The aim is to determine the pressure for which LuYAl2O6 (P4/mmm) attains a lattice parameter c of 7.283 Å, within a tolerance of 0.003 Å. The calculations are carried out in GPAW with PBEsol. Calculations are available only at the following settings: 0, 1.5, 3, 4.5 and 6 GPa.

The initial setting is 0 GPa, and the corresponding result is 7.348 Å. So far the result is too high. It is known that pressure usually shortens the lattice parameters. The search therefore moves to 3 GPa, which yields 7.315 Å. A linear estimate based on the last two results places the target near 5.9 GPa. The closest setting that can be used is 6 GPa, and it yields 7.284 Å. This value meets the target of 7.283 Å within the tolerance, which concludes the search.